We look among 16 sheets that contain selenium for one with an electron affinity of 3.72 eV, within 0.10 eV. The electron affinity is calculated for one candidate at a time, with PBE in the unnamed code.

The band gap of the candidates, from earlier calculations, is listed below.

```
candidate	band gap (eV)
Hf4PtSe2S8	0.97
Zr2PtSe3S3	0.74
WMoSe4	1.47
Ti2PtSe3S3	0.15
GaIn3Te2SeS	1.27
GeSeS	0.00
TiSn3SeS7	0.53
SiSe2	2.67
Hf2SeS3	0.93
ZrSnSe2S2	0.00
PbSeO3	3.56
GaBiTe2Se	0.99
BiSbSe3	0.59
ZrSeS	0.58
HfSn3SeS7	0.69
Nb2InBiSe4S4	0.42
```

The choice follows a trend from earlier results for sheets that contain selenium: where the band gap is larger, the electron affinity is mostly smaller. We start with SiSe2. It gives 3.27 eV. Below the target, the search moves to a smaller band gap and takes WMoSe4 (1.47 eV). This gives 3.75 eV. This crystal matches the target of 3.72 eV. No further candidates are needed.